# Locating, among crystals of space group Pm, a crystal of given minimum direct gap

Among 10 crystals of space group Pm, I looked for one with a minimum direct gap of 0.554 eV within 0.050 eV, calculating the minimum direct gap with PBEsol in Quantum ESPRESSO 7.5 for one candidate at a time. From earlier calculations, I compiled the formation energy of all candidates, as listed below.

| candidate | formation energy (eV/atom) |
|---|---|
| Al5Ga2InSb2As6 | -0.28 |
| AlGa2In3P6 | -0.32 |
| ZrSi5N8 | -1.17 |
| Rb2S3N2O3 | -0.54 |
| B6Sb2AsP3 | 0.00 |
| MgZn2CdTe4 | -0.47 |
| Ga2InBP4 | -0.17 |
| MgZn2CdS4 | -0.90 |
| MgZn2CdSe4 | -0.75 |
| Al2GaInS6 | -0.80 |

I chose candidates using a trend seen in earlier results for crystals of space group Pm: those with a higher formation energy mostly have a smaller minimum direct gap.

I began with ZrSi5N8 and found a minimum direct gap of 2.703 eV.

This is too high, so I turned to a crystal with a higher formation energy: B6Sb2AsP3, whose formation energy is 0.00 eV/atom. It gave 0.533 eV.

At 0.533 eV, the 0.554 eV target is met by B6Sb2AsP3. In all, the search required two runs.